The aim is to find the biaxial strain in the (100) plane at which the minimum direct gap of AlBN2 (Cm) equals 4.615 eV to within 0.030 eV. Calculations were performed with HSE06@PBE in GPAW. The calculations used crystal structures that had been relaxed with PBEsol. Calculations are available only at -1.6, -0.8, 0, +0.8 and +1.6 %.

The search starts at +0.8 %, with a result of 4.713 eV. Too high. With only one run, the direction is unknown, so +1.6 % was tried next. The result is 4.595 eV. This is within the tolerance, and the search ends after two runs.